Here is how I looked for the strain along [111] under uniaxial stress that brings the volume per atom of Na2Te (antifluorite) to 33.10 Å³, within 0.02 Å³. All runs used PW91 in VASP. Only 0, +0.8, +1.6 and +2.4 % are available as settings for these runs.

The first run, at 0 %, gave 32.81 Å³.

With the current value too low, and given that stretching a crystal usually gives it more volume, the sensible next step was +0.8 %. It produced 32.95 Å³.

Drawing a straight line through the last two results puts the target near +1.66 %, so I went to the closest setting, +1.6 %, and got 33.09 Å³.

This lands close enough to the target of 33.10 Å³, and the search ended after three runs.